## Search over biaxial strain in the (001) plane for a target band gap in Mg3Br4F2 (I4/mmm)

The question for this part of the work was at what biaxial strain in the (001) plane the band gap of Mg3Br4F2 (I4/mmm) comes to 3.24 eV, within 0.01 eV. We answered it with PBEsol calculations in Quantum ESPRESSO. Only the settings -1.2, 0, +1.2 and +2.4 % were available for runs, and no values between them have been computed.

We began at +2.4 % and obtained 3.17 eV. Since the first result was too low and had come from a setting at the edge of the range, every remaining candidate lay on a single side of it. The search moved to +1.2 %, and this run gave 3.24 eV. This lies within the tolerance, so the search ended here after two runs.